Among 9 crystals that contain chromium, we look for a net spin moment per atom of 0.748 μB within 0.020 μB, calculating one candidate after another with PBE in SIESTA. Known values of the mean nearest-neighbour distance, from earlier calculations, are as follows:

\begin{tabular}{lr}
\hline
candidate & mean nearest-neighbour distance (Å) \\
\hline
CrPdO2 (C2/m) & 1.99 \\
CuCrO2 (C2/m) & 1.90 \\
La2CrAlO6 (R-3) & 2.04 \\
NaNbCrS4 (P2/m) & 2.49 \\
Ca2CrCl2O2 (I4/mmm) & 2.38 \\
Zr2HfCrN4 (P4mm) & 2.16 \\
HfNbCr2N2 (P4mm) & 2.10 \\
CrF2 (P4\_2/mnm) & 1.97 \\
NaCrS2 (R-3m) & 2.54 \\
\hline
\end{tabular}

The choice is guided by earlier results for crystals that contain chromium: where the mean nearest-neighbour distance is larger, the net spin moment per atom is mostly larger as well. Starting with HfNbCr2N2, we obtain 0.000 μB. The result falls short of the target. We move to a larger mean nearest-neighbour distance and take NaCrS2 (2.54 Å), which yields 0.750 μB. With this, the crystal that was looked for is found.